We search 9 crystals of two elements for a maximum lasting d-shell moment of 0.220 μB, within 0.008 μB, using PBEsol+DMFT calculations in w2dynamics, one candidate after another. Structures were not relaxed with the method used here but earlier, with r2SCAN. The DMFT results are for the paramagnetic state at 600 K. Earlier calculations give the maximum instantaneous d-shell moment of each candidate, listed in the table below.

```
candidate   structure  max. instantaneous moment of a d shell (μB)
Ti2O        CdI2 type                                          1.6
VC          rock salt                                          1.7
Nb3Ni           Pm-3n                                          1.7
V2C         CdI2 type                                          1.8
Co3Pt      Cu3Au type                                          1.7
CrB              Cmcm                                          1.9
Pd2B           I4/mcm                                          0.8
Al3Ni2          P-3m1                                          0.9
WMo              Cmmm                                          1.7
```

The choice is guided by earlier results for crystals of two elements, where a larger maximum lasting d-shell moment is mostly found together with a larger maximum instantaneous d-shell moment. Starting with V2C, the result is 0.102 μB. Too low. A larger maximum instantaneous d-shell moment is needed, so CrB (1.9 μB) is next, giving 0.216 μB. Here the search ends, since this is the crystal we wanted.